Matching a target formation energy within a set of crystals of space group P4/mmm

Which of 11 crystals of space group P4/mmm has a formation energy of −0.9676 eV/atom, within 0.0700 eV/atom? The formation energy is calculated with PBE in VASP for one candidate at a time. The mean nearest-neighbour distance of each candidate is known from earlier calculations:

| candidate | mean nearest-neighbour distance (Å) |
|---|---|
| AgPt | 2.7941 |
| ZrHfC2 | 2.3389 |
| AlSnAsSe | 2.8308 |
| BaSrRu2O6 | 2.1599 |
| NbSn2BiO6 | 2.2408 |
| Sr3Fe2NiO6 | 2.1174 |
| AlTlBi2O6 | 2.0989 |
| MgZnAg6 | 2.8897 |
| GePb3Te4 | 3.1514 |
| Ca2TiNbO6 | 2.1105 |
| Al2Ir | 2.5645 |

Guide for the choice: in earlier results on crystals of space group P4/mmm, those with a larger mean nearest-neighbour distance mostly had a higher formation energy. The first candidate is BaSrRu2O6, with a formation energy of −1.7626 eV/atom. Below target. Al2Ir, whose mean nearest-neighbour distance is larger at 2.5645 Å, gives −0.6643 eV/atom. From a straight line through the last two points, the target corresponds to a mean nearest-neighbour distance of about 2.4528 Å. ZrHfC2, at 2.3389 Å, comes nearest among those left and yields −0.9655 eV/atom. This crystal satisfies the search for −0.9676 eV/atom. Total: three runs.